## Finding a crystal with a set shear modulus among crystals that contain phosphorus

There are 12 candidates, all crystals that contain phosphorus. The goal is a shear modulus of 40.2 GPa, with a tolerance of 0.9 GPa. Calculations use LDA in CP2K, one crystal at a time.

Earlier calculations supply the mean nearest-neighbour distance for each candidate. The table below gives them.

```
candidate       structure  mean nearest-neighbour distance (Å)
GaP              wurtzite                               2.3365
AsP3                 R-3m                               2.3147
Ga2AsP                R3m                               2.3639
MgSiP2              I-42d                               2.3081
Cd2As3P                C2                               2.4247
Al3P2N              I-4m2                               2.1468
Ga4P3N              P-43m                               2.1437
Ga4Sb3P             P-43m                               2.4838
AlInAsP              P3m1                               2.4177
AlP              wurtzite                               2.3485
AlGaAsP        I2_12_12_1                               2.3766
Al3Ga3Sb2As3P        P31m                               2.4298
```

Earlier results cover crystals that contain phosphorus. In these, the shear modulus is mostly lower where the mean nearest-neighbour distance is larger. The search uses this as a guide. First up: Ga4Sb3P, with a calculated shear modulus of 37.3 GPa. The result is too low. Next is Al3Ga3Sb2As3P, with a smaller mean nearest-neighbour distance (2.4298 Å). It gives 40.6 GPa. This is the crystal that was looked for. The search took two runs.